# Identifying a crystal with a given surface energy among films with (0001) faces

For 10 films with (0001) faces, the surface energy is computed candidate by candidate with PET-OMat-S+D3(BJ) in UPET until one reaches 2.3 J/m² within 0.1 J/m².

The mean nearest-neighbour distance of the candidates, known from previous calculations, is listed below.

| candidate | crystal structure | film | mean nearest-neighbour distance (Å) |
|---|---|---|---|
| Al2O3(0001) | R-3c | 13.0 Å | 1.82 |
| B6As(0001) | R-3m | 7.9 Å | 1.74 |
| Lu2O3(0001) | P-3m1 | 11.5 Å | 2.21 |
| CaMg2Bi2(0001) | P-3m1 | 7.6 Å | 2.91 |
| Gd2O3(0001) | P-3m1 | 5.8 Å | 2.32 |
| Ge3N4(0001) | P6_3/m | 4.7 Å | 1.80 |
| Si3N4(0001) | P6_3/m | 5.9 Å | 1.67 |
| Sc2O3(0001) | P-3m1 | 11.1 Å | 2.11 |
| Rh2O3(0001) | R-3c | 7.0 Å | 1.97 |
| LaCl3(0001) | P6_3/m | 8.7 Å | 2.80 |

Earlier results for films with (0001) faces show that a larger mean nearest-neighbour distance mostly accompanies a lower surface energy. This trend guides the choice of candidates.

The first calculation, for Gd2O3(0001), yields 1.0 J/m². The result is too low. Next is a crystal with a smaller mean nearest-neighbour distance: B6As(0001), with 1.74 Å. It gives 3.3 J/m². The last two points, taken as linear, give a mean nearest-neighbour distance of about 1.99 Å for the target. The nearest remaining candidate, Rh2O3(0001) with 1.97 Å, gives 1.6 J/m². A linear estimate in mean nearest-neighbour distance gives about 1.88 Å. The best match left is Al2O3(0001) (1.82 Å), with 2.0 J/m². The value falls short of the target. Ge3N4(0001), whose mean nearest-neighbour distance is smaller at 1.80 Å, is calculated next. It gives 2.3 J/m². The crystal therefore matches the target of 2.3 J/m² within tolerance, after five runs.